Which of 8 crystals of space group Cmcm has a maximum zone-centre phonon frequency without LO shift of 204.9 cm⁻¹, within 20.0 cm⁻¹? The maximum zone-centre phonon frequency without LO shift is calculated with PET-OMat-S in UPET, one candidate at a time. Each candidate's mean nearest-neighbour distance, known from earlier calculations, is shown in the table.

| candidate | mean nearest-neighbour distance (Å) |
|---|---|
| VB | 2.015 |
| Ta2WSi3 | 2.521 |
| Ta2WGe3 | 2.585 |
| Ta2WC3 | 2.194 |
| ScZnAu | 2.775 |
| ScCrGe2 | 2.471 |
| CaSi6 | 2.489 |
| LaGa2Co | 2.623 |

For crystals of space group Cmcm, a larger mean nearest-neighbour distance has mostly gone with a lower maximum zone-centre phonon frequency without LO shift in earlier results. The choice is guided by that.

1. For Ta2WC3, the first candidate, the maximum zone-centre phonon frequency without LO shift is 645.5 cm⁻¹.
2. Above target, so the search moves to a larger mean nearest-neighbour distance: ScZnAu at 2.775 Å gives 204.5 cm⁻¹.

After two runs, ScZnAu gives 204.5 cm⁻¹, which meets the target of 204.9 cm⁻¹.